# Finding a crystal with a chosen minimum direct gap among crystals that contain nitrogen

The question is which of 8 crystals that contain nitrogen has a minimum direct gap of 1.33 eV, to within 0.04 eV. To answer it, we calculate the minimum direct gap candidate by candidate, using rev-vdW-DF2 in VASP. The crystal structures themselves come from an earlier relaxation with r2SCAN+D3(BJ), a separate method.

For every candidate, the mean atomic mass is known in advance:

| candidate | mean atomic mass (u) |
|---|---|
| AlB3N4 (Imm2) | 14 |
| PdH12C12N2Cl4 (P-1) | 14 |
| AlB2N3 (R32) | 15 |
| H7C14N2F (P-1) | 9 |
| H9C14NO (P2_1/c) | 8 |
| H7C14N2Cl (P-1) | 10 |
| PtH12C12N2Cl4 (P-1) | 17 |
| NiH12C12N2Cl4 (P-1) | 12 |

For crystals that contain nitrogen, a higher mean atomic mass mostly goes with a larger minimum direct gap, as earlier results show. That helps us decide which candidate to try.

1. The first candidate is H9C14NO, which gives 0.49 eV.
2. Too low. So we look for a higher mean atomic mass and choose NiH12C12N2Cl4, at 12 u. Its result is 0.63 eV.
3. We are below the target, which points to a higher mean atomic mass. The next candidate is AlB2N3, with a mean atomic mass of 15 u, and it gives 1.32 eV.

We have found our crystal, so the search is finished.